**Finding the strain along [0001] under uniaxial stress that gives ZnO (wurtzite) a target minimum direct gap**

At which strain along [0001] under uniaxial stress does the minimum direct gap of ZnO (wurtzite) come to 1.806 eV, within 0.007 eV? Calculations with G0W0@PBE in VASP answer the question. The crystal structures come from an earlier relaxation with PBEsol. The data set contains runs at -2, -1, 0, +1 and +2 % only.

Starting at 0 %, the calculation gives 1.837 eV. The value lies above the target. A single run cannot tell the direction, so we try -1 % next and obtain 1.870 eV. A straight line through the last two runs reaches the target at about +0.9 %. The nearest available setting is +1 %, which gives 1.801 eV. The result is close enough to the target, and no further run is needed.